The aim is to find the biaxial strain in the (100) plane at which the density of states at the Fermi level of TiNbGe2 (Amm2) comes to 0.379 states/eV per atom, within 0.005 states/eV per atom. Calculations with r2SCAN+SOC in the unnamed plane-wave code are used for this. The structures used were those relaxed previously with PBEsol, a separate method. The available settings are limited to -0.75, 0, +0.75 and +1.5 %, and no runs can be made at other values.

Starting at 0 %, the result is 0.394 states/eV per atom. This is too high. One run does not show which direction to take, so a second run is made at +0.75 %. It gives 0.428 states/eV per atom. The last step went the wrong way, so the next run is at -0.75 %, on the other side. It gives 0.377 states/eV per atom. This agrees with the target of 0.379 states/eV per atom within the tolerance. The search stops.